We sought the share of Mg replaced by Zn at which the volume per atom of Mg4SiSnO8 (F-43m) reached 10.584 Å³ to within 0.010 Å³, using PBEsol calculations in the unnamed plane-wave code. Runs were possible only at 0, 25, 50, 75 and 100 %.

Starting at 0 %, we obtained 10.429 Å³. With the first run at one end of the range and its value too low, the remaining settings all lay on one side. We ran 25 % next and obtained 10.482 Å³. A linear estimate from the last two runs put the target near 73 %, so we ran at 75 %, the closest setting available. It gave 10.579 Å³. This met the target of 10.584 Å³ within the tolerance after three runs in total.

The following table records each run in the sequence in which it was performed.

| share replaced (%) | volume per atom (Å³) |
|---|---|
| 0 | 10.429 |
| 25 | 10.482 |
| 75 | 10.579 |